The question was which of 13 crystals of space group Cmmm had a formation energy of -0.5385 eV/atom, within 0.1000 eV/atom. The formation energy was calculated with PBE in CP2K, one candidate at a time.

The mean atomic mass of each candidate was already known and is listed in the following table.

```
candidate,mean atomic mass (u)
ZrHf2NbN4,74.6
ZrHfO4,55.6
CaZnAl8Co2,36.6
Ta3RuO8,64.3
Sr3Ti2SnO9,41.4
TaMo3,117.2
VW3,150.6
Hf4CN3,96.0
NbWSi2Ge2,79.7
BaHfInSi2,97.4
ZnGeO2,42.5
HfNb3S8,59.5
Cu2AuPdSn2,111.3
```

Among crystals of space group Cmmm, a higher mean atomic mass had mostly gone with a higher formation energy in earlier results. The choice of candidates followed this trend.

1. For Hf4CN3, the first candidate, the formation energy was -1.7211 eV/atom.
2. The value lay below the target. The next candidate therefore had a higher mean atomic mass: VW3, with 150.6 u, which gave -0.0468 eV/atom.
3. As the value was above the target, TaMo3 was calculated next, having a lower mean atomic mass, 117.2 u. It gave -0.0711 eV/atom.
4. The result exceeded the target, and a candidate with a lower mean atomic mass was chosen, BaHfInSi2 at 97.4 u. This gave -0.2389 eV/atom.

At this stage the search was ended, having found no crystal that met the requirement. The guiding rule, applied to the results so far, called for a mean atomic mass between 96.0 u and 97.4 u. The untried candidates were examined and none lay within those bounds. BaHfInSi2 had given the nearest result, with -0.2389 eV/atom.